Target: in-plane stress of MnS (NiAs type) equal to 1.05 GPa, within 0.10 GPa. The biaxial strain in the (10-10) plane needed is found from LDA calculations in CP2K 2026.2. No settings other than -1, -0.5, +0.5 and +1 % can be run.

The first run is made at +1 %. Result: 1.34 GPa. Because more stretching needs more tensile stress, and the value obtained so far is too high, the search was moved to +0.5 %. This run gave 0.69 GPa. The results for the neighbouring settings +0.5 % and +1 % enclose the target of 1.05 GPa, but neither lies within the tolerance, so no suitable setting was found. The nearer of the two is +1 %, which gave 1.34 GPa. Interpolating linearly, the target is reached at about +0.78 %.